Finding the biaxial strain in the (001) plane that gives BPO4 (I-4) the strain normal to the plane we want

The question was at which biaxial strain in the (001) plane the strain normal to the plane of BPO4 (I-4) reaches −0.897 %, within 0.090 %. I answered it with MACE-MPA-0+D3(BJ) calculations in MACE 0.3.16. The setup allows runs at -1.6, -0.8, +0.8 and +1.6 %, but not at any other setting.

First I tried −0.8 % and got 0.461 %.

With the current value too high, and given that a crystal that is stretched in a plane usually gets thinner across it, the sensible next step was +1.6 %. It produced −0.880 %.

That was close enough, so the search ended after two runs.